The task is to find the strain along [010] under uniaxial stress at which RuSe2 (Pnnm) has a volume per atom of 17.844 Å³, allowing a deviation of 0.020 Å³. To do so, we perform calculations with PBEsol in VASP 6.6.1. Only the settings -2.4, -1.6, -0.8 and 0 % are available for the calculations.

A first calculation is made at -1.6 %. The result is 17.804 Å³.

The value so far is too low. We know that stretching a crystal usually gives it more volume, so the next setting to try is -0.8 %. It gives 17.886 Å³. This search finds no suitable setting. The target of 17.844 Å³ lies between the results of the neighbouring settings -1.6 % and -0.8 %, and both are outside the tolerance. The result of -1.6 %, 17.804 Å³, is the closer one. If we draw a straight line between the two results, it reaches the target at about -1.21 %.